This entry looks for the share of Ta replaced by Nb at which TaGaO4 (P2/c) has a band gap of 3.32 eV, within 0.02 eV. The runs use PBEsol in VASP. The settings that can be computed are 0, 25, 50, 75 and 100 %.

The first calculation is done at 100 %. It gives 3.09 eV. An extreme setting was tried first. The value it gave was too low. Only one direction is left open. With 50 %, the value is 3.22 eV.

By a straight line through the last two results, the target lies at about 12 %. 0 % is the nearest setting that can be used. It gives 3.46 eV. The next setting comes from a straight line through the last two runs, which gives about 29 %. The nearest available choice is 25 %. The run there gives 3.31 eV. The search ends here, after four runs. The result is within the tolerance.

The following table collects the runs discussed above, from first to last.

| share replaced (%) | band gap (eV) |
|---|---|
| 100 | 3.09 |
| 50 | 3.22 |
| 0 | 3.46 |
| 25 | 3.31 |